Calculations with PBEsol in Quantum ESPRESSO search 14 crystals that contain magnesium for a formation energy of -0.80 eV/atom, within 0.10 eV/atom, one candidate at a time. The table below collects the volume per atom of every candidate, taken from earlier calculations.

```
candidate   structure  volume per atom (Å³)
Mg4Cd3O7         Imm2                 13.58
Mg4TeSe2S          Cm                 26.76
MgAgAuSn        F-43m                 18.88
Mg2ZrTiO6        P4mm                 13.15
Mg2Zn3O5          R3m                 11.83
MgCO3            R-3c                  9.32
Mg3Zn2CdO6         Pm                 12.51
La2MgPb      P6_3/mmc                 30.22
MgTiO3            R3m                 11.60
Y2MgGe2        P4/mbm                 21.73
Na2Mg2CS         P4mm                 17.95
Mg4Ni3           C2/m                 15.81
Na2Mg2TeC        Pmm2                 23.93
Mg3Te2Se         P3m1                 30.83
```

The choice follows a trend from earlier results for crystals that contain magnesium: those with a larger volume per atom mostly have a higher formation energy.

For the first candidate, Mg3Zn2CdO6, the calculation gives -1.96 eV/atom. That is too low, so the next candidate has a larger volume per atom: Y2MgGe2, at 21.73 Å³. It gives -0.86 eV/atom. This meets the target of -0.80 eV/atom, so this crystal is the one sought.